**Screening of crystals that contain potassium for a target basal-plane lattice thermal conductivity at 300 K**

For 12 crystals that contain potassium, the basal-plane lattice thermal conductivity at 300 K is computed one by one with PBEsol using VASP, until a value of 2.75 W/(m K) within 0.40 W/(m K) is found.

In the following table, the transverse speed of sound known from earlier calculations is shown for each candidate.

| candidate | structure | transverse speed of sound (km/s) |
|---|---|---|
| KLaO2 | R-3m | 2.82 |
| KZnAs | P6_3/mmc | 2.55 |
| K4HgP2 | R-3m | 1.78 |
| KIrS2 | P-3m1 | 2.60 |
| K6SeS2 | I4/mmm | 2.17 |
| K2MgF4 | I4/mmm | 3.11 |
| KLaTe2 | R-3m | 1.80 |
| K4ZnP2 | R-3m | 2.10 |
| K2PdCl4 | P4/mmm | 1.75 |
| KLaS2 | R-3m | 2.59 |
| KScO2 | R-3m | 4.35 |
| KYO2 | R-3m | 3.58 |

The choice is guided by earlier results for crystals that contain potassium, in which the basal-plane lattice thermal conductivity at 300 K is mostly higher where the transverse speed of sound is higher.

A first calculation is made for K4HgP2, giving 1.19 W/(m K).

Too low a value calls for a higher transverse speed of sound, and KLaTe2, with 1.80 km/s, is calculated next, yielding 2.71 W/(m K).

This crystal is accordingly taken as the one that was looked for, and no further crystals are examined.